Calculations with PBE in VASP 6.6.1 are used to find, among 12 films with (100) faces, a crystal whose ionisation energy equals 3.986 eV to within 0.100 eV. Only one candidate is calculated at a time. For each candidate, the band gap has been obtained in earlier calculations. These values are collected in the table below.

| candidate | crystal structure | film | band gap (eV) |
|---|---|---|---|
| SiO2(100) | P4_12_12 | 5.1 Å | 5.6 |
| Ge3Sn2(100) | C2/m | 12.5 Å, H-capped | 0.2 |
| LaAgSO(100) | P4/nmm | 12.3 Å | 1.1 |
| In5Sb2As3(100) | Imm2 | 4.5 Å | 1.3 |
| CsRbGa2S4(100) | C2 | 10.6 Å | 2.5 |
| Cs2CdCl4(100) | I4/mmm | 5.4 Å | 3.5 |
| ScAlN2(100) | C2/m | 19.7 Å | 1.0 |
| LaLuS3(100) | P2_1/m | 13.7 Å | 2.2 |
| Li2SO4(100) | P2_1/c | 8.1 Å | 5.8 |
| ZrHfO4(100) | Cmmm | 6.9 Å | 3.9 |
| Sc2Al3GaN6(100) | C2/m | 9.1 Å | 0.8 |
| Sr2TiSnO6(100) | P4/mbm | 5.7 Å | 2.5 |

Candidates were chosen with reference to earlier results for films with (100) faces, which show that a larger band gap mostly goes with a higher ionisation energy.

The search is started with Sc2Al3GaN6(100), which gives 3.841 eV.

Since the value is too low, the search moves to a larger band gap. For ScAlN2(100), with 1.0 eV, 4.052 eV is obtained.

This crystal is thus the one sought, and no further candidates were calculated. In total, two runs were made.